Find the biaxial strain in the (001) plane at which Si (Ia-3) has a maximum zone-centre phonon frequency without LO shift of 475 cm⁻¹, within 1 cm⁻¹. The runs use SCC-DFTB in DFTB+. Runs are possible only at -2, -1, 0, +1 and +2 %.

A first run at +1 % yields 462 cm⁻¹. Too low. A single run does not tell the direction, so we try -1 % as well and get 475 cm⁻¹. This is within the tolerance, and the search stops here, after two runs.